At which thickness of a film with (0001) faces does the electron affinity of ZnSnO3 (R-3) reach 4.927 eV, within 0.050 eV? PBEsol calculations in VASP 6.6.1 are used to find out. Runs are restricted to 4.7, 9.4, 14 and 18.7 Å, with no intermediate settings possible.

We start at 4.7 Å and obtain 4.284 eV.

At the end of the range, the first run fell short of the target. That leaves the settings on one side only. With 14 Å, the result is 5.132 eV.

The target lies between the results at 4.7 Å and 14 Å, so the next run is at 9.4 Å, between them. It gives 4.898 eV.

This meets the target within the tolerance, which ends the search.

For reference, the full sequence of runs is tabulated below.

```
thickness (Å),electron affinity (eV)
4.7,4.284
14,5.132
9.4,4.898
```